Searching among crystals that contain nitrogen for a chosen band gap

The task is to pick out, from 10 crystals that contain nitrogen, one that has a band gap of 1.39 eV within 0.07 eV. We calculate the band gap for a single candidate at a time with PBE, run in the unnamed plane-wave code. Before we start, it helps to look at what earlier calculations tell us. The following table gives the mean nearest-neighbour distance for each candidate.

\begin{tabular}{lr}
\hline
candidate & mean nearest-neighbour distance (Å) \\
\hline
Ga2SbN (R3m) & 2.1750 \\
YSc2Al3N6 (Cm) & 2.0269 \\
YIn2BN4 (I4/mmm) & 1.8770 \\
TaMo5N6 (Cm) & 2.1758 \\
AlInSbN (P3m1) & 2.1754 \\
YScAl3GaN6 (C2) & 2.0713 \\
Si2GeN4 (R3m) & 1.8594 \\
ZrHf2TaNbN5 (Imm2) & 2.2340 \\
ScAlIn2N4 (Pmm2) & 2.1843 \\
Ca2InN (Cmcm) & 2.5288 \\
\hline
\end{tabular}

Earlier results for crystals that contain nitrogen show that those with a larger mean nearest-neighbour distance mostly have a smaller band gap, and we can use this to guide our choice.

For ZrHf2TaNbN5, the first candidate, the result is 0.00 eV. That falls short of the target, so we move to a smaller mean nearest-neighbour distance and calculate YIn2BN4 (1.8770 Å). The result is 0.29 eV. The result is too low. Following our rule, we turn to Si2GeN4, which has a smaller mean nearest-neighbour distance of 1.8594 Å, and obtain 2.54 eV. This is where the search finishes, and it finishes without finding the crystal we wanted. From what we have learned so far, and following the rule behind the search, its mean nearest-neighbour distance ought to fall between 1.8594 Å and 1.8770 Å. None of the remaining candidates has a mean nearest-neighbour distance in that interval, so no further runs are needed. For reference, the best result came from YIn2BN4, at 0.29 eV.